Search over thickness of a film with (100) faces for a chosen minimum direct gap of Rb2SiI5Br (I4mm)

Which thickness of a film with (100) faces brings the minimum direct gap of Rb2SiI5Br (I4mm) to 0.73 eV, give or take 0.01 eV? The answer comes from r2SCAN calculations in VASP. At present, the runs are limited to 3.9, 7.9, 11.8 and 15.8 Å.

Starting at 7.9 Å gives a value of 1.05 eV. At this point the value is too high. To find out which way to go, a run at 11.8 Å is added, and it gives 0.73 eV. Since this lies within the tolerance of the target, no further runs are needed.